Dependence of the transverse strain of Zn2As3I (C2/c) on the strain along [010] under uniaxial stress

For Zn2As3I (C2/c), the strain along [010] under uniaxial stress is varied until the calculated transverse strain equals −0.223 % within 0.040 %. All runs use PBE in VASP. Calculations are available only at the settings -1.5, -0.75, +0.75 and +1.5 %.

The initial run is made at −0.75 % and gives 0.208 %. The value so far is too high. Since a crystal that is stretched in one direction usually shrinks across it, the next run used +1.5 %, which gave −0.416 %. A straight line through the last two runs reaches the target at about +0.80 %. The nearest available setting is +0.75 %, which gives −0.203 %. Since this value is within the tolerance of the target value, no further runs are needed.